To find the biaxial strain in the (001) plane that gives TaCrP8 (C2) a volume per atom of 16.019 Å³ (within 0.050 Å³), I ran VASP with PBEsol at several settings. We can only run it at -2, -1, 0, +1 and +2 %.

The first run, at 0 %, gave 15.751 Å³. The value is too low. From physics, stretching a crystal usually gives it more volume. So the next run uses +1 %. The result is 16.005 Å³. This lies within the tolerance of the target. The search took two runs.